Tuning the lattice parameter a of TaNbSiGe (Pmm2) through the pressure

We seek the pressure at which TaNbSiGe (Pmm2) attains a lattice parameter a of 3.1961 Å, within 0.0020 Å, using PBEsol calculations in VASP. Calculations are, however, available only at 0, 1.5, 3 and 6 GPa, so the answer must be drawn from these settings alone.

The calculation at 3 GPa returns 3.1870 Å. Because pressure usually shortens the lattice parameters, a value that is too low indicates which side of the range to explore. The next run, at 0 GPa, yields 3.2058 Å. Taking the last two results to lie on a straight line gives an estimate of about 1.5 GPa, and the run is made at the nearest available setting, 1.5 GPa. It gives 3.1963 Å. This agrees with the target of 3.1961 Å to within the tolerance, and the search ends after three runs.